**Al5GaN6 (P31m): adjusting biaxial strain in the (11-20) plane to reach a given strain normal to the plane**

At what biaxial strain in the (11-20) plane does the strain normal to the plane of Al5GaN6 (P31m) reach −0.53 %, within 0.10 %? We answer this with PBE calculations in VASP. Only -2, -1, +1 and +2 % can be used as settings for the runs.

The run at −2 % comes out at 1.25 %. Because a crystal that is stretched in a plane usually gets thinner across it, a result that is too high calls for a move towards +1 %. That run gives −0.59 %. That is within the tolerance of the target, so the search stops here. By interpolation, the value −0.53 % itself lies at about +0.90 %.